At what biaxial strain in the (001) plane does the mean nearest-neighbour distance of SiGeSn2O8 (P2/m) reach 1.8903 Å, to within 0.0010 Å? We answer this with calculations using rigid-ion Morse in LAMMPS 22 Jul 2025. Only the settings 0, +1.5, +3 and +4.5 % are open to calculation, and no values in between can be tried.

The search opens with a run at 0 %, which gives 1.8766 Å.

So far the value is too low. Physics gives a clear hint here: stretching a crystal usually moves its atoms apart. Following that hint, we move to +1.5 % and obtain 1.8837 Å.

A straight line through the last two runs reaches the target at about +2.9 %. The nearest setting available is +3 %, which gives 1.8909 Å.

This is within the tolerance, and the search ends here after three runs.

For reference, every run from the steps above is collected in the following table, in the order in which it was made.

| strain (%) | mean nearest-neighbour distance (Å) |
|---|---|
| 0 | 1.8766 |
| 1.5 | 1.8837 |
| 3 | 1.8909 |